Tuning the density of SiC (P6_3mc) by means of the pressure

For SiC (P6_3mc), we look for the pressure giving a density of 3.320 g/cm³, accepting results within 0.008 g/cm³. The calculations use PBE in GPAW. Calculations can be carried out only at 0, 4, 8 and 12 GPa, so any answer is restricted to these settings.

We start at 0 GPa, which gives 3.157 g/cm³.
At this point the result is too low. It is known that pressure raises the density, so the search moves to 4 GPa, obtaining 3.214 g/cm³.
A linear estimate from the last two results puts the target at roughly 11.4 GPa, so the next run is at 12 GPa. It gives 3.321 g/cm³.
This meets the target of 3.320 g/cm³ within the tolerance, which concludes the search.